Which biaxial strain in the (001) plane gives In2Au (antifluorite) a Fermi velocity of 12.104 ×10⁵ m/s, to within 0.007 ×10⁵ m/s? Runs with rSCAN in VASP settle the question. All calculations use geometries relaxed beforehand with PBEsol. Only the settings -1, -0.5, 0, +0.5 and +1 % are available for runs.

The first run, at 0 %, gives 12.089 ×10⁵ m/s. Too low, and with only one point you cannot tell the direction. The next run, at +0.5 %, gives 12.020 ×10⁵ m/s. The last step went the wrong way, so the next run goes to the other side, to -1 %. It gives 12.137 ×10⁵ m/s. Drawing a straight line through the last two results puts the target near -0.58 %. The run at -0.5 %, the nearest setting, gives 12.106 ×10⁵ m/s. This lies within the tolerance, so the search stops.